## Finding the shear strain between [11-20] and [1-100] that gives AlGa4P5 (R3m) a chosen band gap

This section looks for the shear strain between [11-20] and [1-100] that gives AlGa4P5 (R3m) a band gap of 2.114 eV, allowing a tolerance of 0.030 eV. The calculations were carried out with LAK in VASP. The crystal structures had already been relaxed with r2SCAN before these calculations were done. The calculations were limited to the settings 0, +2.25, +4.5 and +6.75 %. Any answer therefore refers to one of these values rather than to a point in between.

A first run was made at 0 %, and the result is 2.260 eV. The first run used the setting at one end of the available range, and the value it gave was too high. This meant that only the settings on one side of it were left to try, so the next run used +4.5 %, which gave 1.905 eV. A straight line through the last two runs reaches the target at about +1.9 %. The nearest available setting is +2.25 %, which gives 2.103 eV. This lies close enough to the target of 2.114 eV, and the search was therefore stopped after three runs.